**Identifying a crystal with a specified effective hole mass among crystals of space group R3m**

The aim was to find which of 12 crystals of space group R3m has an effective hole mass of 3.53 mₑ, within 0.09 mₑ. Candidates were calculated one after another using r2SCAN in GPAW. The following table reports, for each candidate, the minimum direct gap obtained in earlier calculations.

| candidate | minimum direct gap (eV) |
|---|---|
| AlGa3P3N | 0.6 |
| KNO3 | 3.6 |
| KClO3 | 5.4 |
| ZnAlSbSe | 0.6 |
| CdPbTe2 | 1.7 |
| YTaNi2Sn2 | 1.0 |
| KNbSe3 | 0.8 |
| YVNi2Sn2 | 0.8 |
| AlBAsN | 1.1 |
| AlGa3AsP3 | 1.7 |
| LiAlSe2 | 1.3 |
| SiGe3 | 0.7 |

For crystals of space group R3m, earlier results indicate that the effective hole mass is mostly larger where the minimum direct gap is larger. The choice of candidates follows this trend. YVNi2Sn2 was calculated first and gave an effective hole mass of 1.10 mₑ. The last result fell short of the target. We therefore moved to a larger minimum direct gap and calculated KNO3 (3.6 eV), obtaining 3.50 mₑ. It is therefore the crystal that was looked for. The search required two runs.